# Tuning the change in volume per atom of Al4CuPt (Cmmm) through the pressure

This page records a search for the pressure that gives Al4CuPt (Cmmm) a change in volume per atom of −6.1 %, within 0.3 %. All runs were made with r2SCAN in VASP 6.6.1. Only the settings 3, 6, 9 and 12 GPa can be used for the runs.

First, 6 GPa is tried. This gives −4.5 %. The result is too high, and the direction cannot be told from a single run. At 3 GPa, −2.4 % is then found. The last two runs are joined by a straight line, which meets the target at about 8.3 GPa. The nearest setting, 9 GPa, gives −6.3 %. The result lies close enough to the target, and no further runs are needed. In total, three runs were made.